# Finding the biaxial strain in the (001) plane that gives WMoSe4 (Pmma) a chosen volume per atom

At which biaxial strain in the (001) plane does the volume per atom of WMoSe4 (Pmma) reach 20.33 Å³, within 0.03 Å³? Calculations with r2SCAN+D3(BJ) in the unnamed code answer this. The search is limited to the settings -0.5, 0, +0.5 and +1 %, since runs are possible there and nowhere else.

A first run at +0.5 % gives 20.68 Å³.

So far the result is too high. It is known that stretching a crystal usually gives it more volume. This points to -0.5 % as the next setting, which gives 20.33 Å³. This is within the tolerance, and the search ends after two runs.